Crystals of space group P3_221: search by band gap

We search 8 crystals of space group P3_221 for a band gap of 5.9 eV within 0.3 eV, running HSE06@PBE in GPAW 26.7.0 for one candidate after another. Structure relaxation was done earlier, with r2SCAN. The table below lists the known mean atomic mass for every candidate.

| candidate | mean atomic mass (u) |
|---|---|
| SnO2 | 50.2 |
| HgTe | 164.1 |
| SiO2 | 20.0 |
| CO2 | 14.7 |
| GeO2 | 34.9 |
| HfO2 | 70.2 |
| Te | 127.6 |
| S | 32.1 |

For crystals of space group P3_221, earlier results link a higher mean atomic mass to a smaller band gap in most cases. This trend guides which candidate is tried next.

For CO2, the first candidate, the calculated band gap is 8.5 eV. The result is above the target. We move to a higher mean atomic mass and try HfO2 (70.2 u), which gives 6.0 eV. After two runs, HfO2 reaches 6.0 eV and so matches 5.9 eV.